The task is to find the biaxial strain in the (001) plane at which Fe5Co2 (Fmmm) has a volume per atom of 11.364 Å³, to within 0.040 Å³. The volume per atom is calculated with EAM in LAMMPS. Runs are possible at -2.4, -1.2, 0, +1.2 and +2.4 % and at no other setting.

At 0 %, the first calculation gives 11.523 Å³. The value so far is too high. Since stretching a crystal usually gives it more volume, the next setting to try is −2.4 %, which gives 11.156 Å³.

A linear estimate based on the last two runs gives about −1.0 %. Running at the nearest setting, −1.2 %, yields 11.341 Å³. This meets the target: at −1.2 % we obtain 11.341 Å³, after three runs in total.

Here are all the runs in the sequence in which they were done.

```
strain (%)  volume per atom (Å³)
0                         11.523
−2.4                      11.156
−1.2                      11.341
```